Which of 8 crystals that contain arsenic has an effective electron mass of 0.799 mₑ within 0.030 mₑ? Candidates are calculated one after the other with WC in Quantum ESPRESSO 7.5. The input structures were relaxed with PBE prior to this work. Values of minimum direct gap for each candidate, from earlier calculations, are listed below.

| candidate | structure | minimum direct gap (eV) |
|---|---|---|
| BiAsO4 | Cmcm | 2.17 |
| AlIn2AsP2 | P3m1 | 0.40 |
| CsTlAs2F12 | P-1 | 5.00 |
| AlGa2AsP2 | P3m1 | 1.07 |
| MgSiAs2 | Pna2_1 | 1.41 |
| Al2SbAs | P-4m2 | 1.03 |
| Al4AsP3 | Amm2 | 1.33 |
| Al4As3P | Amm2 | 1.32 |

In earlier results for crystals that contain arsenic, minimum direct gap and effective electron mass mostly increase together. Candidates are chosen accordingly.

The search starts with MgSiAs2, which gives 0.371 mₑ. Too low. Moving to a larger minimum direct gap, the next run is BiAsO4 (minimum direct gap 2.17 eV), with a result of 0.489 mₑ. The result falls short of the target. The next candidate has a larger minimum direct gap: CsTlAs2F12 (5.00 eV), which gives 1.103 mₑ. The three runs completed do not yield the wanted crystal. Taken together with the search rule, they bound its minimum direct gap between 2.17 eV and 5.00 eV. None of the candidates not yet computed has a minimum direct gap in that interval, so the search stops here. The closest result was CsTlAs2F12's, at 1.103 mₑ.